We screened 12 crystals that contain sulfur for a formation energy of −1.2398 eV/atom, within 0.0400 eV/atom, by calculating one candidate at a time with PET-MAD-S 1.6 in UPET. The mean atomic mass, already known for every candidate, is listed in the following table.

```
candidate      structure  mean atomic mass (u)
Cd2Hg6Te6SeS         R3m                   144
Cd4HgTe4S           Imm2                   119
AlInCdTe2S2           C2                    82
CaMgCuS3           P-62c                    37
CaZn2Cd3S6          P3m1                    58
Na2LiS3             Amm2                    25
Pb5Te4S           I4/mmm                   158
ZrHfTi2S8             P1                    52
Sc2GeSnSb2S8        C222                    56
Ge8Sn4Te8Se3S       P3m1                    98
Zn3Cd2SeS4         I-4m2                    63
Ti2P4S             P-6m2                    36
```

Candidates were chosen according to earlier findings for crystals that contain sulfur, in which a higher mean atomic mass mostly accompanied a higher formation energy.

The first candidate was CaZn2Cd3S6, with a calculated formation energy of −1.0623 eV/atom. Since the value exceeded the target, the next candidate was chosen with a lower mean atomic mass. The calculation for CaMgCuS3 (37 u) yielded −1.2231 eV/atom. This crystal was therefore identified as the one sought, and the search ended after two runs.